Setting the density of Si3GeO8 (P3) through the share of Si replaced by Sn

The aim here is to find the share of Si replaced by Sn at which Si3GeO8 (P3) has a density of 2.435 g/cm³, within 0.050 g/cm³, using MACE-MPA-0+D3(BJ) calculations in MACE 0.3.16. Only the settings 0, 33.3, 66.7 and 100 % are available for runs in this workflow.

At 33.3 %, the initial run yields 2.841 g/cm³.

The result exceeds the target. To establish the direction, a further run is made at 100 %, returning 3.427 g/cm³.

The value has moved further from the target, so the search continues on the other side, at 0 %. The result is 2.429 g/cm³.

As this falls within the tolerance, the search is complete after three runs.

Between the runs made, the value of 2.435 g/cm³ itself would be reached at approximately 0.5 %.

All runs from this workflow are summarised in the following table, in order of execution.

\begin{tabular}{lr}
\hline
share replaced (\%) & density (g/cm³) \\
\hline
33.3 & 2.841 \\
100 & 3.427 \\
0 & 2.429 \\
\hline
\end{tabular}